At which strain along [11-20] under uniaxial stress does GaInN2 (P3m1) have a mean nearest-neighbour distance of 2.012 Å? Tolerance 0.001 Å. Runs use SevenNet-l3i5 in SevenNet. The available settings are -3, -2, -1 and 0 %. Nothing in between can be run.

Initial setting 0 %. Got 2.018 Å. Value too high at this point. Stretching a crystal usually moves its atoms apart, so we try -2 % next. The run gives 2.012 Å. Close enough to 2.012 Å. Search done after two runs.